Here we look for a crystal with an elastic constant C12 of 113.5 GPa, within 3.0 GPa, among 12 crystals of space group Pm-3m that contain oxygen. One candidate at a time is calculated with PBEsol using the unnamed code.

From earlier calculations we already know the mean nearest-neighbour distance of each candidate. The table lists them.

<table>
<tr><th>candidate</th><th>mean nearest-neighbour distance (Å)</th></tr>
<tr><td>Y3MgO</td><td>2.59</td></tr>
<tr><td>Ti4O</td><td>2.22</td></tr>
<tr><td>Sc3ZnO</td><td>2.33</td></tr>
<tr><td>NbO</td><td>2.10</td></tr>
<tr><td>Sc3InO</td><td>2.38</td></tr>
<tr><td>Sc3CuO</td><td>2.32</td></tr>
<tr><td>La3GaO</td><td>2.67</td></tr>
<tr><td>WO</td><td>2.05</td></tr>
<tr><td>TaO</td><td>2.10</td></tr>
<tr><td>Ca3NbO4</td><td>2.31</td></tr>
<tr><td>Y3ScO</td><td>2.60</td></tr>
<tr><td>Ba3GaO</td><td>2.90</td></tr>
</table>

For crystals of space group Pm-3m that contain oxygen, earlier results show a common pattern: when the mean nearest-neighbour distance is larger, the elastic constant C12 is mostly lower. Let's use that to pick candidates. We begin with Y3ScO. Its calculated elastic constant C12 is 62.9 GPa. That falls short, so the next candidate is Sc3CuO, with a smaller mean nearest-neighbour distance of 2.32 Å. Its result is 65.3 GPa. This is too low, so a crystal with a smaller mean nearest-neighbour distance is taken next: WO, with 2.05 Å. It gives 197.1 GPa. Using a straight line through the two latest results, the estimate is a mean nearest-neighbour distance of about 2.22 Å. Of the candidates left, Ti4O (2.22 Å) is closest, and its result is 112.0 GPa. That value is close enough to the target of 113.5 GPa, and this crystal is the one the search was after. It took four runs.